Here, 16 crystals that contain zinc are candidates. One of them should have a transverse speed of sound of 2.23 km/s, within 0.10 km/s. The candidates are calculated one by one with optB88-vdW, using SIESTA. The volume per atom of each candidate is known from earlier calculations. The values are listed below.

| candidate | structure | volume per atom (Å³) |
|---|---|---|
| ZnNi2Re | Pmmm | 12.44 |
| TiZnNi2 | Pmmm | 12.60 |
| Mg3ZnO4 | R-3m | 9.74 |
| TiZn3 | Cu3Au type | 14.83 |
| ZnTe | R3m | 29.08 |
| Mg3ZnO4 | Cmmm | 9.75 |
| SrZnO2 | P4/mmm | 14.17 |
| Na2Zn | I4/mcm | 25.20 |
| Zn4Se3S | Pm-3m | 18.99 |
| Mg3ZnO4 | Pm-3m | 9.76 |
| ZnCd3O4 | Pm-3m | 12.58 |
| ZnSiN2 | R-3m | 8.91 |
| ZnCdO2 | P4/mmm | 11.84 |
| ZnGeN2 | R-3m | 10.00 |
| Mg3ZnO4 | P4/mmm | 9.75 |
| ZnSe | R3m | 23.30 |

Earlier results for crystals that contain zinc show that those with a larger volume per atom mostly have a lower transverse speed of sound. This is used to guide the choice.

The first choice is Mg3ZnO4 (Pm-3m), with a result of 5.06 km/s. Too high a value is found. Next comes Na2Zn, whose volume per atom is larger, at 25.20 Å³. The result is 2.26 km/s. The crystal sought has therefore been found.